# A worked search through crystals of three elements for a given minimum direct gap

The task is to find which of 13 crystals of three elements has a minimum direct gap of 1.440 eV, within 0.100 eV. For this, the minimum direct gap of one candidate after another is calculated with LDA, using Quantum ESPRESSO.

From earlier calculations, the volume per atom is already available for every candidate. These values are shown below.

```
candidate  structure  volume per atom (Å³)
Al3InAs4         R3m                 23.53
KScO2           R-3m                 12.90
Mg4CdO5         Immm                  9.86
Al2SbP           R3m                 23.99
RbTlO2          R-3m                 15.95
Na2MoO4       spinel                 12.70
Si3SnO8           C2                 14.18
ScGaN2            Cm                 12.02
Cd2SeS        Pmn2_1                 25.54
BaHI          P4/nmm                 26.44
NaBeAs      P6_3/mmc                 17.67
MoTeS         P6_3mc                 20.04
LaYO3         P2_1/m                 14.20
```

The choice of candidates can be guided by earlier results for crystals of three elements. In those, the minimum direct gap was mostly smaller when the volume per atom was larger.

The search is started with Al2SbP. Its minimum direct gap comes out as 0.436 eV. The result lies below the target. For this reason MoTeS is taken next, as its volume per atom is smaller (20.04 Å³). A value of 1.274 eV is obtained. A linear estimate from the last two results gives a volume per atom of about 19.26 Å³ for the target. Among those left, NaBeAs is nearest with 17.67 Å³. It gives 1.498 eV. The target, 1.440 eV, is met within the tolerance, so the search ends with this crystal after three runs.